NiIrRu2 (P2/m): locating a target lattice parameter a as a function of pressure

For NiIrRu2 (P2/m), the pressure yielding a lattice parameter a of 4.49 Å to within 0.01 Å is sought. PBEsol calculations with VASP 6.6.1 are used for this purpose. The search was confined to the discrete settings 0, 5, 10 and 20 GPa.

A value of 4.52 Å results from the initial calculation at 0 GPa. The current value was too high. Given that pressure usually shortens the lattice parameters, a run at 5 GPa was carried out, and 4.49 Å was found. The target of 4.49 Å is thus met within the tolerance, and no further runs were required.